Using SIESTA 5.4.2 with LDA, we search for the biaxial strain in the (0001) plane giving SrLiSn (P6_3/mmc) a density of 4.45 g/cm³, within 0.01 g/cm³. Only the settings 0, +0.5, +1 and +1.5 % are available for runs.

We start at 0 % and obtain 4.51 g/cm³. It is known that stretching a crystal usually lowers its density. As the current value is too high, the search moves to +0.5 % and obtains 4.48 g/cm³. The linear estimate from the last two runs is about +1.00 %. At +1 %, the nearest setting available, the result is 4.45 g/cm³. Since this falls within the tolerance, no further run is needed.

All runs, in the sequence in which they were carried out, are collected here.

```
strain (%)  density (g/cm³)
0                      4.51
0.5                    4.48
1                      4.45
```